**Which of the crystals that contain yttrium has the wanted Young's modulus**

Which of 11 crystals that contain yttrium has a Young's modulus of 142.65 GPa, within 10.00 GPa? We calculate the Young's modulus for one candidate at a time with PET-OMAD-S in UPET 0.3.1.

Each candidate's volume per atom, taken from earlier calculations:

| candidate | volume per atom (Å³) |
|---|---|
| CaY2Se4 (spinel) | 29.7 |
| NaYBi6 (P4/mmm) | 29.1 |
| Y2Sc2AlN5 (I4/mmm) | 12.1 |
| YAg2 (I4/mmm) | 20.5 |
| Y2GaN3 (Cm) | 15.0 |
| Y2Sc2GaN5 (I4/mmm) | 12.3 |
| Y2ScInN4 (R-3m) | 13.0 |
| Y2C3N6 (C2/m) | 12.5 |
| YNbSi2 (Pmc2_1) | 17.6 |
| Y2AlInN4 (P2/m) | 12.3 |
| CsYS2 (R-3m) | 27.9 |

In crystals that contain yttrium, a larger volume per atom tends to come with a lower Young's modulus. Earlier results show this, and it steers the next pick.

Starting with NaYBi6, we obtain 37.56 GPa. The value is too low. Next comes YNbSi2, whose volume per atom is smaller, at 17.6 Å³. It gives 189.18 GPa. With a straight line through the last two results, we expect the target near a volume per atom of 21.1 Å³. We take YAg2 (20.5 Å³) and get 89.69 GPa. No crystal was found. Judging by the results and the search rule, the wanted volume per atom lies between 17.6 Å³ and 20.5 Å³. Every untried candidate falls outside this window. The nearest value came from YNbSi2, with 189.18 GPa.